## Searching point defects in crystals that contain nitrogen for a given maximum gap near the Fermi level

Among 10 point defects in crystals that contain nitrogen, which one has a maximum gap near the Fermi level of 4.344 eV, within 0.060 eV? I find out with LDA calculations in the unnamed code, one crystal at a time. Earlier calculations give the distance to the site's neighbours for each candidate, as listed here.

```
candidate   crystal structure                                                              defect  mean distance to neighbours (Å)
Sc3In2N5                 R-3m                                          Al-doped, cell of 30 atoms                            2.133
Zr2SN2               P6_3/mmc                                           P-doped, cell of 40 atoms                            2.937
Ga2InN3                  P3m1                                          Mg-doped, cell of 36 atoms                            2.006
Sc2InN3                 P-3m1  Ge-doped, +3% biaxial strain in the (0001) plane, cell of 24 atoms                            2.213
H4NF                   P6_3mc                                                               25% O                            1.512
YSc2In2N5                Imm2                                           O-doped, cell of 30 atoms                            2.321
Si3Ge3N8                 Imm2                                          Al-doped, cell of 28 atoms                            1.861
AlGa2N3                  P3m1                                          Sn-doped, cell of 48 atoms                            2.070
Sc3InN4                  Cmmm                                           O-doped, cell of 32 atoms                            2.283
Hf3Ti3N4O6               Amm2                                           F-doped, cell of 48 atoms                            2.140
```

To pick candidates, I rely on what earlier results show for point defects in crystals that contain nitrogen: those with a larger distance to the site's neighbours mostly have a smaller maximum gap near the Fermi level. For Al-doped Sc3In2N5, the first candidate, I get a maximum gap near the Fermi level of 1.084 eV. This is too low, so I take a crystal with a smaller distance to the site's neighbours next: H4NF with 25% O, whose distance to the site's neighbours is 1.512 Å. It gives 4.303 eV. This is the crystal I was looking for, so the search ends after two runs.